# How the strain along [110] under uniaxial stress was adjusted to set the density of Sr2HfSnO6 (I4/m)

In this example we wanted to know at which strain along [110] under uniaxial stress the density of Sr2HfSnO6 (I4/m) reached 6.873 g/cm³, within 0.006 g/cm³. We answered this with SevenNet-0+D3(BJ) calculations in SevenNet 0.13.0. We could only run calculations at -1, 0, +1 and +2 %, so we limited the search to these settings.

The first run, at 0 %, gave 6.951 g/cm³.

At this point the value was too high. We knew that stretching a crystal usually lowers its density, so we chose +1 % as the next setting, on the side that this pointed to. It gave 6.911 g/cm³.

Using a linear estimate from the last two runs, we expected the target at about +1.9 %. The run at +2 %, the nearest available setting, gave 6.872 g/cm³.

Since this was close enough to the target of 6.873 g/cm³, no further runs were needed.